**The density of Li2Fe2AsP (P4mm) as a function of biaxial strain in the (110) plane**

At which biaxial strain in the (110) plane does the density of Li2Fe2AsP (P4mm) reach 4.609 g/cm³, within 0.010 g/cm³? This is answered by calculations with PBEsol in GPAW. The admissible settings are 0, +1, +2 and +3 %, and no values between them are computed.

The first run, at 0 %, gives 4.681 g/cm³. The current value is too high, and stretching a crystal usually lowers its density. Accordingly, +2 % is chosen next. It gives 4.527 g/cm³. The last two results, joined by a straight line, meet the target at about +0.9 %. At +1 %, the available setting closest to this, the result is 4.606 g/cm³. The target is reached at +1 %, with 4.606 g/cm³, after three runs in total.

For reference, the runs described so far are listed below in chronological order.

| strain (%) | density (g/cm³) |
|---|---|
| 0 | 4.681 |
| 2 | 4.527 |
| 1 | 4.606 |